## Picking a crystal from crystals of space group R3m that contain selenium by its minimum direct gap

Target: a minimum direct gap of 0.99 eV, with a tolerance of 0.04 eV. Candidates: 12 crystals of space group R3m that contain selenium. Each is calculated in turn with r2SCAN in VASP. The candidates and their formation energy, as found in earlier calculations, are these:

| candidate | formation energy (eV/atom) |
|---|---|
| Mg2TeSe | -1.24 |
| Ge3Sn2Te4Se | -0.14 |
| Zn2TeSe | -0.68 |
| GeSnSeS | -0.28 |
| ZnHg2PbSe4 | -0.40 |
| Cd7Se3S4 | -0.77 |
| InTlSe2 | -0.65 |
| CuSbTeSe | -0.10 |
| Cd5Te4Se | -0.59 |
| RbSe3Br | -0.48 |
| Ga4CdSb4Se | -0.33 |
| ZnCd4Te4Se | -0.58 |

The choice is guided by earlier results for crystals of space group R3m that contain selenium, where a higher formation energy mostly went along with a smaller minimum direct gap. We start with Mg2TeSe. Its minimum direct gap comes out as 2.37 eV. The value is above the target. A higher formation energy is therefore sought, and ZnCd4Te4Se (-0.58 eV/atom) is calculated next, giving 0.87 eV. A linear estimate based on the last two results gives a formation energy of about -0.63 eV/atom. The closest remaining candidate, InTlSe2 with -0.65 eV/atom, gives 1.00 eV. This crystal meets the target, and the search ends after three runs.